Screening crystals of space group Cm by band gap

Which of 14 crystals of space group Cm has a band gap of 1.33 eV, within 0.07 eV? The band gap is calculated with r2SCAN in GPAW, one candidate at a time. Before these calculations, the crystal structures were relaxed with PBE.

For every candidate, the mean atomic mass is known in advance, as the table shows.

| candidate | mean atomic mass (u) |
|---|---|
| Ga4SbAsP2 | 67.19 |
| AlIn4As2P3 | 72.90 |
| AlGaIn4As3P3 | 72.81 |
| Hg4B3SbO10 | 62.03 |
| Al4Ga3As6P | 56.97 |
| Al4SbAsP2 | 45.82 |
| CdSiGe2S5 | 49.56 |
| Al7InAs3P5 | 42.71 |
| AlGa4Sb2As2P | 73.02 |
| Ta3NbAs6P2 | 95.60 |
| AlGa3Sb2As2 | 78.69 |
| SiGeN2O | 28.95 |
| GaInS3 | 56.14 |
| In4SbAsP2 | 89.74 |

In earlier results for crystals of space group Cm, a smaller band gap mostly came with a higher mean atomic mass, so the mean atomic mass serves as a guide.

For the first candidate, AlGa3Sb2As2, the calculated band gap is 0.00 eV. The result is below the target. Moving to a lower mean atomic mass, we try GaInS3 (56.14 u), which gives 1.32 eV. This crystal meets the target, so the search is done.